I sought, among 10 crystals that contain indium, a crystal with a longitudinal speed of sound of 2.644 km/s within 0.080 km/s. The longitudinal speed of sound was computed with PET-OMAD-S in UPET 0.3.1, one candidate at a time.

The table below gives the mean atomic mass of every candidate, which was known before the search began.

| candidate | structure | mean atomic mass (u) |
|---|---|---|
| InCuO2 | R-3m | 53 |
| InTlN2 | Cm | 87 |
| AlGa2InAs4 | I-42m | 73 |
| AlGa2In3Sb6 | P1 | 103 |
| GaIn2P3 | P3m1 | 65 |
| In2S3 | Cc | 65 |
| In2Te5 | I4/m | 124 |
| In4AsPN2 | P-42m | 74 |
| AlIn2BSb4 | Cm | 94 |
| Na2LiInP2 | P-4m2 | 38 |

Among crystals that contain indium, a higher mean atomic mass has mostly gone together with a lower longitudinal speed of sound in earlier results, and I let this guide my choice.

I began with GaIn2P3, for which the longitudinal speed of sound comes out as 4.964 km/s.

Since the value exceeds the target, the next candidate should have a higher mean atomic mass. I chose In2Te5 (124 u) and obtained 2.656 km/s.

With this, I have found the crystal sought. The search took two runs.